**Finding the biaxial strain in the (010) plane at which CuSe2O5 (C2/c) reaches a target volume per atom**

Goal: find the biaxial strain in the (010) plane that gives CuSe2O5 (C2/c) a volume per atom of 13.796 Å³, to within 0.020 Å³. Method: r2SCAN+D3(BJ) in VASP. Runs are possible only at -1.5, -0.75, 0, +0.75 and +1.5 %.

Starting at +0.75 % gives 13.663 Å³. The value so far is too low. Since stretching a crystal usually gives it more volume, the next setting is +1.5 %. It gives 13.783 Å³. The tolerance is met, and no further run is needed.